At which biaxial strain in the (11-20) plane does the in-plane stress of InSb (wurtzite) come to 0.3 GPa, within 0.1 GPa? Calculations with MACE-MPA-0 in MACE 0.3.16 answer this. Runs are possible at -1, -0.5, +0.5 and +1 % only.

A first run at +1 % returns 0.7 GPa. The current value is too high. It is known that more stretching needs more tensile stress. This points the search to +0.5 %, and the run there gives 0.3 GPa. With this result inside the tolerance, the search concludes after two runs.